For SnC (wurtzite), I look for the thickness of a hydrogen-capped film with (11-20) faces that brings the band gap to 2.890 eV, with a tolerance of 0.050 eV. Each run is a PBEsol calculation in VASP 6.6.1. For this question, I am limited to 5.3, 7.1, 8.9 and 10.7 Å.

My first run is at 10.7 Å. The result is 1.933 eV.

At the extreme setting I started from, the result was too low. With just one direction left open, 7.1 Å is next, and it gives 2.570 eV.

The last step went the right way but not far enough, so I go further, to 5.3 Å. It gives 2.919 eV.

This is within the tolerance, so the search ends here.